**Finding the biaxial strain in the (001) plane at which GaAlAs2 (P-4m2) reaches a target mean nearest-neighbour distance**

The question here is at which biaxial strain in the (001) plane the mean nearest-neighbour distance of GaAlAs2 (P-4m2) reaches 2.4486 Å, within 0.0010 Å. Calculations with GFN1-xTB in tblite are used to answer it. Within this work, runs are possible at -1.6, -0.8, 0, +0.8 and +1.6 % and at no other settings.

A first run is made at +0.8 % and gives 2.4548 Å. It is known that stretching a crystal usually moves its atoms apart. With the present value too high, the next run therefore uses 0 %, which yields 2.4492 Å. Reaching 2.4492 Å at 0 %, the run meets the target of 2.4486 Å. The search took two runs.